## Tuning the Debye temperature of ZrB2 (P6/mmm) through the share of Zr replaced by Ta

To find the share of Zr replaced by Ta that gives ZrB2 (P6/mmm) a Debye temperature of 867.10 K (within 10.00 K), I ran UPET with PET-OMAD-S at several settings. The calculations can only be done at 0, 33.3, 66.7 and 100 %, so those are the values to pick from.

The first run, at 33.3 %, gave 766.27 K. That is too low. One run doesn't tell which way to go, so I ran a second one at 0 %. It gave 862.64 K. This lies within the tolerance of the target. The search took two runs.